For MgGeO3 (C2/c), the strain along [001] under uniaxial stress is sought at which a band gap of 3.24 eV is obtained, with a tolerance of 0.01 eV. All runs were carried out with r2SCAN in VASP 6.6.1. The geometries were not relaxed in these calculations but had been optimized earlier with PBEsol. Runs can be carried out at 0, +1.2, +2.4 and +3.6 % and at no other settings.

The search is started at 0 %, which yields 3.35 eV.

With the first run placed at the extreme setting and its value too high, all remaining candidates lay on one side. Of these, +2.4 % was calculated next and yielded 3.24 eV.

This is within the tolerance of the target, 3.24 eV, and the search was ended after two runs.